Here's the question. We have 12 crystals that contain selenium. Which one has a maximum zone-centre phonon frequency without LO shift of 313.7 cm⁻¹, within 10.0 cm⁻¹? We calculate the maximum zone-centre phonon frequency without LO shift with MACE-MPA-0 in MACE, one candidate at a time.

We already know the bulk modulus of each candidate from earlier calculations. Here they are.

```
candidate     structure  bulk modulus (GPa)
CdSe           wurtzite                39.2
ScCuSeO            Pmm2                82.7
MgZnSe2          Pmc2_1                49.2
Hg4Te2SeS          Pmm2                38.2
Nb5Se3S              Cm               125.0
Zn4Te2SeS          P3m1                48.3
ZnHg3Se2S2         P3m1                43.7
LiAgB2Se4           I-4                64.3
ZnCdSeS            Pmm2                52.1
Li6SeC            P-6m2                41.3
Lu4ZrSe4O4         C2/m                73.2
MgCu2GeSe2S2         C2                61.6
```

For crystals that contain selenium, a higher bulk modulus mostly goes with a higher maximum zone-centre phonon frequency without LO shift. That is what earlier results show. So it guides our choice.

For MgZnSe2, the maximum zone-centre phonon frequency without LO shift is 266.9 cm⁻¹. That's our starting point. The value is too low, so we move to a higher bulk modulus. We take MgCu2GeSe2S2 (61.6 GPa) and get 316.6 cm⁻¹. This crystal fits. The search ends here.